Which of 16 crystals of space group Pm has a bulk modulus of 26.2 GPa, to within 5.0 GPa? The bulk modulus is calculated for one candidate after another with SevenNet-0 in SevenNet 0.13.0. Earlier calculations already provide volume per atom for all candidates, summarised in this table.

| candidate | volume per atom (Å³) |
|---|---|
| Al2Ga2Sb3P | 27.475 |
| MgZn6CdO8 | 12.912 |
| CoPdPt6Si8 | 14.887 |
| CoPdPt2Si4 | 14.375 |
| Hf2GeN4 | 14.921 |
| Al3GaAs2P2 | 22.183 |
| Zr3PtSi4 | 17.379 |
| PtPb3Te2Se2 | 30.810 |
| BiSb3Te4Se2 | 32.482 |
| Mg3Cd5O8 | 15.080 |
| Zn2CdCuO4 | 13.295 |
| Ga3InSb2As2 | 28.320 |
| Mg7HgTe8 | 34.805 |
| Zr3NiSi4 | 16.943 |
| CoNi7Si4Ge4 | 12.832 |
| CuAgPdSn | 16.744 |

Guiding the choice is a rule from earlier results for crystals of space group Pm: as volume per atom rises, bulk modulus mostly falls.

1. Starting with CoNi7Si4Ge4, the calculation gives 152.2 GPa.
2. Since the result is too high, BiSb3Te4Se2 is chosen next for its larger volume per atom of 32.482 Å³, and it gives 21.4 GPa.

The search is complete after two runs, since this crystal meets the target.